A wanted mean nearest-neighbour distance among crystals of four elements: search notes

I go through 15 crystals of four elements one by one, calculating the mean nearest-neighbour distance with PET-MAD-S 1.6 in UPET 0.3.1, until one is within 0.04 Å of 1.89 Å.

I already have the mean atomic mass for each of them:

```
candidate             mean atomic mass (u)
TiTaMoSi6 (P2)                       54.81
Ga5SbAs2P2 (Imm2)                    68.22
Sr2MgGe2O7 (P-42_1m)                 38.07
SrPd2SbAs (I4mm)                     99.43
RbKWCl6 (F-43m)                      57.90
AlGa2SbAs2 (Cm)                      73.01
CsTlBrF2 (Imm2)                      91.04
Al3GaIn2P6 (P31m)                    47.18
KAl2TlH8 (Cmmm)                      25.46
Rb2Mg2BiSb (P4mm)                    91.71
SnPb7Se4S4 (Cmmm)                   125.83
Sc2Al2InN5 (R-3m)                    32.87
Cu2AgPSe4 (I-42m)                    72.73
CdSnAsP (I2_12_12_1)                 84.25
HgPb2Te2S (P3m1)                    150.38
```

For crystals of four elements, earlier results suggest that the mean nearest-neighbour distance is mostly larger where the mean atomic mass is higher. I pick candidates on that basis.

1. I start with CsTlBrF2: 2.52 Å.
2. Too high, so next a crystal with a lower mean atomic mass: Sc2Al2InN5, at 32.87 u. It gives 2.15 Å.
3. Above target, so I go to KAl2TlH8, with a lower mean atomic mass of 25.46 u, and get 1.88 Å.

It matches 1.89 Å within the tolerance, so this is the crystal I wanted.